Goal: the biaxial strain in the (001) plane at which the band gap of HfSi3Ge2N8 (C2) reaches 3.25 eV, within 0.02 eV. Calculations use HSE06@PBE in GPAW 26.7.0. Relaxation of the structures preceded these runs and used r2SCAN. Calculations can be done for -3, -2, -1 and 0 % and for no other settings.

Run 1, at -3 %: 3.13 eV.

Run one was at an extreme setting. The value was below the target. Only one direction is left to search. -2 % was tried next. Result: 3.24 eV. The value is within the tolerance. The target was 3.25 eV. Runs made: two runs.